Searching crystals that contain gallium for a chosen band gap

We search among 14 crystals that contain gallium for one with a band gap of 0.840 eV. A difference of 0.050 eV is allowed. Each candidate is calculated in turn with PBE+D4 in CP2K. The crystal structures were relaxed beforehand with PBEsol.

We start from the mean atomic mass, which is known for all candidates:

```
candidate   structure  mean atomic mass (u)
GaAlN2            R3m                 31.18
GaInSbP           R3m                 84.32
Ga2AsP           P3m1                 61.34
GaIn3As4         P3m1                 89.23
Al3Ga2InN6       P3m1                 34.94
K2GaAuCl6       Fm-3m                 55.76
GaIn4As5          R3m                 90.36
GaInAs2          P3m1                 83.60
AlGaCu2O4       P-3m1                 35.97
GaIn2AsP2        Imm2                 72.71
GaIn3P4         P-43m                 67.26
GaIn5P6          P3m1                 69.14
AlGa4As5          I-4                 68.05
GaIn6P7           R3m                 69.68
```

Earlier results hold a useful hint for crystals that contain gallium. Those with a higher mean atomic mass tend to have a smaller band gap. So the mean atomic mass guides the search.

Our first choice is GaIn6P7. The calculated band gap is 0.505 eV.

The value is below the target. Next comes Ga2AsP, whose mean atomic mass is lower at 61.34 u. The result is 0.873 eV.

That is close enough. Ga2AsP gives 0.873 eV, which matches the target of 0.840 eV.